Screening crystals that contain zirconium for a given formation energy

Question: which of 11 crystals that contain zirconium has a formation energy of −0.656 eV/atom, within 0.100 eV/atom? The formation energy is calculated with vdW-DF-cx in SIESTA, one candidate at a time.

From earlier calculations, the candidates have the following values of mean nearest-neighbour distance.

```
candidate,mean nearest-neighbour distance (Å)
ZrHfO4 (R-3m),2.190
BaSrZr2O6 (Imm2),2.203
ZrMoCN (P3m1),2.222
ZrTa2C3 (C2/m),2.240
ZrPdPb2 (P4/nmm),2.946
Zr10AlSnPb6 (P-31m),2.917
ZrTiGe2 (R-3m),2.628
ZrHfPb2O6 (I4mm),2.150
Li2ZrO3 (C2/c),2.105
ZrHfO4 (I4_1/a),2.067
Li2ZrWO6 (R3),1.961
```

For crystals that contain zirconium, mean nearest-neighbour distance and formation energy mostly rise together: a larger mean nearest-neighbour distance, a higher formation energy. This guides which candidate comes next. Starting with Li2ZrWO6 gives a formation energy of −2.758 eV/atom. Below the target. A larger mean nearest-neighbour distance is needed, so ZrTiGe2 comes next, with 2.628 Å. Its result is −0.653 eV/atom. That matches −0.656 eV/atom. Search done after two runs.